# Which of the crystals that contain niobium has the wanted mean nearest-neighbour distance

The search covers 13 crystals that contain niobium, looking for a mean nearest-neighbour distance of 2.5451 Å give or take 0.0200 Å. Each candidate is calculated in turn, with r2SCAN+D3(BJ)-ATM in the unnamed plane-wave code.

Each candidate's mean atomic mass is known beforehand. The values are as follows.

```
candidate    structure  mean atomic mass (u)
Y2TaNbO8            P1                    48
TaNbS5              P1                    62
Ti2Ta2NbSi5        R3m                    69
KNbO3              R-3                    36
LuNbO4           P-4m2                    55
ZrNbCN          P4/mmm                    53
Ti2NbWO8            Cm                    42
Nb3SnS8           Imm2                    54
NbV3N4          P4/mmm                    38
YScNb2O8            P2                    37
Nb4CN3            P3m1                    53
Sr2HfNbO6       P4/mmm                    54
Nb2PdSe2S4        C2/m                    64
```

Among crystals that contain niobium, a higher mean atomic mass has mostly gone with a larger mean nearest-neighbour distance in earlier results. The search uses this as a guide, within crystals that contain niobium.

Starting with Nb2PdSe2S4, the result is 2.4273 Å. Since the value is too low, Ti2Ta2NbSi5 is chosen for its higher mean atomic mass of 69 u. Its result is 2.5401 Å. This crystal is the one sought. The search is complete after two runs.